Which of 11 crystals of space group P3m1 has a density of 3.979 g/cm³, within 0.070 g/cm³? To find out, we run PBEsol calculations in the unnamed plane-wave code, one candidate per run.

Each candidate comes with a known mean atomic mass:

| candidate | mean atomic mass (u) |
|---|---|
| Be2CdHgS4 | 57 |
| Ga3AsP2 | 58 |
| Al2BN3 | 18 |
| Zn2Cd2TeS3 | 72 |
| Ga3BiP2 | 80 |
| CaZnO2 | 34 |
| ZnCuS2 | 48 |
| AlGa3P2N2 | 41 |
| ScIn4SbAs5N | 85 |
| In2BP3 | 56 |
| GeSn3C2 | 75 |

Because earlier results for crystals of space group P3m1 show a higher mean atomic mass mostly paired with a higher density, the mean atomic mass guides which candidate to try. We start with Ga3AsP2, whose density comes out as 4.577 g/cm³. The value is too high. A crystal with a lower mean atomic mass is taken next, ZnCuS2 (48 u), and gives 4.457 g/cm³. That is too high, so a crystal with a lower mean atomic mass comes next: CaZnO2, with a mean atomic mass of 34 u. It gives 3.967 g/cm³. So this is the crystal we were looking for.